Candidates from crystals of space group Cmmm for a required band gap

Using rSCAN in GPAW, calculate the band gap of 8 crystals of space group Cmmm one by one until one comes to 3.1 eV within 0.1 eV. Table of mean nearest-neighbour distances for the candidates, taken from earlier calculations:

```
candidate	mean nearest-neighbour distance (Å)
TiMo	2.65
SiGeO4	1.81
GeSnO4	1.92
Lu2CoRu5B4	2.28
SnSiO4	1.84
HfGeO4	1.93
HfSnO4	2.06
TaGa	2.75
```

In earlier results for crystals of space group Cmmm, a smaller band gap was mostly found together with a larger mean nearest-neighbour distance. This steers the choice.

For SiGeO4, taken first, the calculated band gap is 3.9 eV.

The value is too high, so the next pick has a larger mean nearest-neighbour distance. HfSnO4, with 2.06 Å, gives 3.1 eV.

This meets the target. Crystal HfSnO4, result 3.1 eV, total two runs.